At which strain along [0001] under uniaxial stress does the band gap of AlGaInP3 (P3m1) reach 1.903 eV, within 0.004 eV? Calculations with HSE06@PBE in GPAW answer the question. Before these calculations, the structures were relaxed with a different method, PBEsol. Calculations are available only at 0, +0.8, +1.6 and +2.4 %.

Starting at +2.4 %, the result is 1.859 eV.

At the first setting, which lies at the edge of the range, the value was too low. The search continues on the only side left, with +1.6 %, and the result is 1.903 eV. That is close enough to the target of 1.903 eV, and the search stops here.